Determination of the pressure yielding a specified lattice parameter c for BaSi2 (P6/mmm)

The question is at which pressure the lattice parameter c of BaSi2 (P6/mmm) comes to 4.997 Å, within 0.003 Å. It was answered by calculations with PBEsol using VASP. Results can be obtained at 0, 0.5, 1, 1.5 and 2 GPa, and at no other settings.

Initially, a value of 4.949 Å was obtained at 2 GPa. Because pressure usually shortens the lattice parameters, a value that is too low indicates on which side the next setting should lie. Accordingly, 1.5 GPa was tried, with a result of 4.965 Å. A linear estimate from the last two runs places the target near 0.50 GPa. The run was made at 0.5 GPa, the closest setting available, and gave 4.997 Å. With this, the target was reached to within the tolerance after three runs in total.